# Matching a wanted band gap within crystals that contain sodium

The goal is a crystal with a band gap of 2.214 eV. A deviation of up to 0.200 eV is accepted. There are 15 crystals that contain sodium to choose from. We calculate them one by one with LDA in Quantum ESPRESSO. Before these calculations, the structures were relaxed with a different method, r2SCAN.

The known mean atomic mass of the candidates is as follows.

```
candidate	structure	mean atomic mass (u)
NaCl	rock salt	29.22
Na2GeS3	Cmc2_1	35.80
NaAgCl2	P4/mmm	50.44
NaLiY2S4	P-1	42.00
NaSbO2	C2/c	44.19
NaLiTa2O6	Cmmm	48.78
NaNbO3	C2/c	32.78
Na3TaSe3S	R3m	64.86
NaReO4	I4_1/a	45.53
NaCNO	R3m	16.25
NaLiTa2S6	Cmmm	58.42
NaSrHfNbO6	F-43m	47.80
Na4ReSN2	P4/mmm	42.28
NaLiTaNbO6	R3	39.98
NaLaZr2O6	Imm2	44.03
```

In earlier results for crystals that contain sodium, the mean atomic mass and the band gap mostly move in opposite directions. A higher mean atomic mass thus points to a smaller band gap. This guides the choice.

For NaLiY2S4, the first candidate, the band gap is 1.790 eV. This lies below the target. We therefore try Na2GeS3, whose mean atomic mass is lower, at 35.80 u. Its result is 2.195 eV. This crystal meets the target of 2.214 eV. No more candidates need testing.